The question considered here is the biaxial strain in the (10-10) plane at which Nb3CrS6 (P6_322) attains a volume per atom of 17.054 Å³, with a tolerance of 0.020 Å³. Calculations with PBEsol, carried out in the unnamed code, are used to answer it. Calculations are available only at 0, +0.5, +1 and +1.5 %.

A first calculation at 0 % yields 16.785 Å³. Because stretching a crystal usually gives it more volume, a value that is too low points to +1 % as the next setting. This run gives 17.046 Å³. This is within the tolerance of the target, and the search ends here.